### Searching hafnium-doped crystals for a wanted substitution energy

The task: among 14 hafnium-doped crystals, find a crystal with a substitution energy of 0.21 eV, within 0.05 eV. UPET 0.3.1 with PET-MAD-S 1.6 calculates one candidate after another.

Earlier calculations give the distance to the site's neighbours of each candidate, as the following table lists.

```
candidate   crystal structure                                                               defect  mean distance to neighbours (Å)
YSb                 rock salt                                           Hf-doped, cell of 32 atoms                            2.984
Ti3NbAl2C2               P3m1                                           Hf-doped, cell of 32 atoms                            2.222
ZrN                 rock salt                                           Hf-doped, cell of 32 atoms                            2.261
ZrSiC2                   P3m1                                           Hf-doped, cell of 32 atoms                            2.128
ScInCu               P6_3/mmc                                           Hf-doped, cell of 36 atoms                            3.024
Ti3TaSi8                   Cm                                           Hf-doped, cell of 24 atoms                            2.727
TiCuSb               P6_3/mmc                                           Hf-doped, cell of 36 atoms                            3.021
TiCo6W                 P4/mmm                                           Hf-doped, cell of 32 atoms                            2.572
Ti                       Cmmm  Hf-doped, +3% biaxial strain in the (10-10) plane, cell of 36 atoms                            3.045
ZrTiTa2N4                Pmm2    Hf-doped, −1% biaxial strain in the (001) plane, cell of 32 atoms                            2.207
YRh3B                   Pm-3m                                           Hf-doped, cell of 35 atoms                            2.867
NbC                 rock salt                                           Hf-doped, cell of 32 atoms                            2.274
Sc                        fcc                                           Hf-doped, cell of 27 atoms                            3.247
ZrTaC2                   R-3m                                           Hf-doped, cell of 28 atoms                            2.301
```

The choice follows a trend from earlier results for hafnium-doped crystals: those with a larger distance to the site's neighbours mostly have a higher substitution energy. A first calculation for Hf-doped ZrSiC2 yields -0.23 eV. The value falls short, so the search moves to a larger distance to the site's neighbours. Hf-doped ZrTaC2, at 2.301 Å, returns -0.83 eV. The value for Hf-doped ZrTaC2 moves the wrong way. Clearly the distance to the site's neighbours is not all that counts. A larger distance to the site's neighbours should raise the value, so we try Hf-doped YRh3B (2.867 Å) and find -0.27 eV. A larger distance to the site's neighbours should raise the value, so we try Hf-doped Ti (3.045 Å) and find 0.02 eV. A linear estimate from the last two results points to a distance to the site's neighbours near 3.162 Å. The closest remaining candidate is Hf-doped Sc (3.247 Å), which yields 0.23 eV. That matches the target of 0.21 eV, and the search stops after five runs.